Goal: find, among 10 crystals of space group P4/mmm that contain tungsten, a crystal with a Young's modulus of 383 GPa, within 10 GPa. We run r2SCAN in the unnamed plane-wave code on one candidate at a time. Let's start from what we have: the formation energy of every candidate, known from earlier calculations.

| candidate | formation energy (eV/atom) |
|---|---|
| Al5CuRuW | −0.347 |
| VWSi4 | −0.362 |
| AlCo2W | −0.194 |
| TiAl6W | −0.322 |
| TiTaW2 | 0.013 |
| Nb3W | −0.018 |
| Al5AgWMo | −0.100 |
| TaW2Mo | −0.080 |
| TaWC2 | −0.243 |
| Al6CuW | −0.005 |

In crystals of space group P4/mmm that contain tungsten, the trend from earlier results is that the Young's modulus is mostly lower where the formation energy is higher. We'll let that guide the choice.

The first candidate is Al5AgWMo, which gives 247 GPa. Too low. Next is TaWC2, whose formation energy is lower at −0.243 eV/atom, and it gives 538 GPa. Fitting a straight line through the last two results, we'd want a formation energy of roughly −0.167 eV/atom. AlCo2W comes closest among the rest at −0.194 eV/atom. It gives 384 GPa. This one meets the target of 383 GPa within the tolerance, which makes it the crystal we were after.